# Finding the biaxial strain in the (001) plane at which BaFe2As2 (I4/mmm) reaches a given volume per atom

Which biaxial strain in the (001) plane gives BaFe2As2 (I4/mmm) a volume per atom of 19.20 Å³, within 0.01 Å³? Runs with MS2 in VASP settle the question. Calculations are available only at the following settings: 0, +1, +2 and +3 %.

Starting at 0 %, the value comes out as 19.02 Å³. The value so far is too low. Since stretching a crystal usually gives it more volume, the next run uses +2 %, which gives 19.21 Å³. At +2 %, the result of 19.21 Å³ meets the target. In all, two runs were made. By interpolation, the setting for exactly 19.20 Å³ is about +1.89 %.